Here we have 17 crystals that contain zirconium. We want one whose formation energy is -0.87 eV/atom, give or take 0.10 eV/atom. The runs use MACE-MPA-0 in MACE 0.3.16, one candidate at a time. Below is the mean nearest-neighbour distance of each candidate, as found in earlier calculations.

```
candidate     structure  mean nearest-neighbour distance (Å)
ZrHf2SiS8            Cm                                2.375
Zr2SiGeO8          Pmmm                                1.934
BaSrZrHfO6         P4mm                                2.257
ZrNbPb2O6          P4mm                                2.126
Zr4Al3Ga           Pmmm                                2.981
Sr2ZrHfO6          C2/m                                2.183
Y2ZrO5             Pnma                                2.146
Zr2CoAuSn2          R3m                                2.634
K2ZrAlBO6           R3m                                1.833
ZrTaSi2              Pm                                2.538
BaSrZrPbO6         Pmmm                                2.289
Zr2TiTa5Si4        Cmm2                                2.645
Zr3TaSi4             Pm                                2.561
ZrPb2O6           P-3m1                                2.272
ZrHf2Si2GeN8         C2                                1.817
Sr2ZrNbO6          Pmm2                                2.188
ZrHf2NbO8          C222                                2.071
```

Earlier results for crystals that contain zirconium show a pattern. Those with a larger mean nearest-neighbour distance mostly have a higher formation energy. We use this to choose the next candidate.

1. The search begins with Zr2TiTa5Si4, which gives -0.62 eV/atom.
2. Too high. We need a smaller mean nearest-neighbour distance, so we take Zr3TaSi4 (2.561 Å). It gives -0.82 eV/atom.

This is the crystal we want. It took two runs to find it.